The aim is to find which of 12 crystals that contain molybdenum has a formation energy of −0.478 eV/atom, within 0.040 eV/atom. The formation energy is calculated with PET-OMat-S in UPET, one candidate at a time.

From earlier calculations, the candidates have the following mean nearest-neighbour distances.

```
candidate	structure	mean nearest-neighbour distance (Å)
TaWMo2N2	P4mm	2.177
MoP	I4_1md	2.459
IrRu5WMo	Amm2	2.690
Fe2MoB4	Immm	1.942
CrMoP2	P-6m2	2.381
TiNi4Mo	F-43m	2.493
TiPt4Mo	F-43m	2.745
WMo3	P2_1/m	2.651
MoPb2	P6_222	2.994
TiAl4Ag2Mo	P4/mmm	2.727
TiVIrMo	F-43m	2.668
Rh9Mo	P-6m2	2.689
```

In crystals that contain molybdenum, earlier results link a larger mean nearest-neighbour distance mostly to a higher formation energy. This trend guides which candidate comes next.

1. The first candidate is WMo3, with a formation energy of 0.349 eV/atom.
2. The value is above the target. A candidate with a smaller mean nearest-neighbour distance, TaWMo2N2 at 2.177 Å, gives −0.451 eV/atom.

With the target of −0.478 eV/atom met within tolerance, this crystal ends the search. In total, two runs were made.